## Locating the biaxial strain in the (001) plane at which HfTiO4 (I-4m2) reaches a target minimum direct gap

We want to find the biaxial strain in the (001) plane at which HfTiO4 (I-4m2) has a minimum direct gap of 2.498 eV, give or take 0.009 eV. The runs use PBE in CP2K 2026.2. Only the settings -2.4, -1.6, -0.8 and 0 % can be computed, and the search is restricted to these values.

The search begins at 0 %, with a result of 2.450 eV. Because the first run already sat at the end of the range and came out too low, every remaining setting lies on one side of it. We therefore continued with −0.8 % and obtained 2.498 eV. This is within the tolerance, so the search ends here.